Which of 11 crystals of three elements has an elastic constant C13 of 33.30 GPa, within 2.00 GPa? The elastic constant C13 is calculated for one candidate at a time. The calculations use LDA in CP2K. We start from known values. Earlier calculations give the volume per atom of all candidates, listed here.

| candidate | volume per atom (Å³) |
|---|---|
| Zn5Te2S3 (R3m) | 22.00 |
| Zn2SeS (P-4m2) | 20.21 |
| VCo2Si2 (I4/mmm) | 11.73 |
| MoTeSe (P6_3mc) | 22.05 |
| HgZnTe2 (P3m1) | 30.52 |
| AlIn2Sb3 (P3m1) | 31.87 |
| Ge2SnTe3 (P3m1) | 27.66 |
| Al2AsP (R3m) | 21.14 |
| CuPbO2 (P4mm) | 14.28 |
| ZrSiS (P4/nmm) | 16.21 |
| InTlSe3 (R3m) | 24.23 |

Earlier results for crystals of three elements show a trend. Those with a larger volume per atom mostly have a lower elastic constant C13. This guides the choice.

The first candidate is AlIn2Sb3. Its elastic constant C13 comes out at 27.78 GPa. The result is below the target. A crystal with a smaller volume per atom is needed. HgZnTe2 has a volume per atom of 30.52 Å³, and it gives 31.84 GPa. This crystal meets the target of 33.30 GPa. The search is complete.